**Finding the strain along [0001] under uniaxial stress that gives Nb7Co6 (R-3m) a chosen mean nearest-neighbour distance**

In this example we search for a value of the strain along [0001] under uniaxial stress. At that value, the mean nearest-neighbour distance of Nb7Co6 (R-3m) should be 2.5185 Å, give or take 0.0009 Å. We use PBEsol in VASP 6.6.1 for every run. Only the following settings can be chosen for a run: -1, -0.5, 0, +0.5 and +1 %.

Let us start with 0 %. The result is 2.5138 Å.

The current value is too low. Here the physics helps, since stretching a crystal usually moves its atoms apart. The next setting is therefore +1 %. It gives 2.5230 Å.

Let us use a straight line through the last two results. It suggests about +0.51 %. The closest setting we can run is +0.5 %. The result there is 2.5185 Å.

This value lies within the tolerance. The search ends after three runs.